Which of 12 crystals of four elements has an effective electron mass of 0.482 mₑ, within 0.050 mₑ? The search answers this by calculating one candidate at a time with PBE in GPAW 26.7.0. Previous calculations provide the band gap of all candidates. The table below lists them.

```
candidate    structure  band gap (eV)
Sc2GaInO6        P-3m1           2.03
Na5AuSO2        P4/mmm           2.00
Cs4LiAgBi2        C2/m           0.66
YAl3P3N             Cm           1.24
CaZnCdTe3         P3m1           0.86
Mg3Cd3Te5S        P31m           1.28
Li2TiCu2S4          Cm           1.52
La2CrAlO6          R-3           1.82
MgZn2CdS4        P-42m           1.96
ZnHgSnTe3         P3m1           0.46
MgHg3Ge2Se8         C2           0.56
YAl2In3N6           Cm           0.89
```

Within crystals of four elements, the effective electron mass is mostly larger where the band gap is larger. This rule from earlier results directs the search. The search starts with ZnHgSnTe3. The result is 0.173 mₑ. The result is too low. So the search turns to a larger band gap. The choice is YAl2In3N6, at 0.89 eV. Its result is 0.162 mₑ. The result for YAl2In3N6 departs from the expected trend. The band gap does not account for everything. Further candidates follow. To bring the value up, a crystal with a larger band gap is chosen: YAl3P3N, at 1.24 eV. It gives 0.489 mₑ. The target of 0.482 mₑ is reached within the tolerance. This crystal is the answer, found after three runs.